Among 9 crystals of space group Fddd, the aim was to find one with a maximum zone-centre phonon frequency without LO shift of 350.50 cm⁻¹ within 5.00 cm⁻¹. The maximum zone-centre phonon frequency without LO shift was calculated for one candidate at a time with PET-MAD-S 1.6 in UPET. The volume per atom of each candidate, known from earlier calculations, is listed below.

| candidate | volume per atom (Å³) |
|---|---|
| TaSi2 | 14.3 |
| HfSi2 | 16.0 |
| NbSi2 | 14.5 |
| ZrSi2 | 16.7 |
| VSi2 | 12.4 |
| Al2Ru | 13.8 |
| K2AgSbS4 | 28.8 |
| TiSi2 | 13.9 |
| Rb2Pd3Te4 | 32.2 |

Earlier results for crystals of space group Fddd showed that those with a larger volume per atom mostly had a lower maximum zone-centre phonon frequency without LO shift. This guided the choice of candidates. A first calculation for TaSi2 yielded a maximum zone-centre phonon frequency without LO shift of 418.60 cm⁻¹. Since the value exceeded the target, the next candidate had a larger volume per atom. This was ZrSi2 (16.7 Å³), which gave 347.94 cm⁻¹. This matched the target of 350.50 cm⁻¹ within the tolerance, so this crystal was the one being looked for.